Using LDA in CP2K 2026.2, I searched for the biaxial strain in the (0001) plane that gives LaSb5O12 (R-3m) an effective electron mass of 1.225 mₑ, within 0.006 mₑ. The geometries used here had been relaxed with PBEsol in advance. I could only run the calculations at 0, +0.5, +1 and +1.5 %.

My first run is at 0 % and yields 1.184 mₑ. The first run uses the setting at one end of the range and gives a value that is too low. Only settings on one side remain, so +1 % comes next. It gives 1.265 mₑ.

A linear estimate gives about +0.51 %. The nearest setting to that is +0.5 %, where the result is 1.223 mₑ. With this, the search is done. The result is within the tolerance, and it took three runs.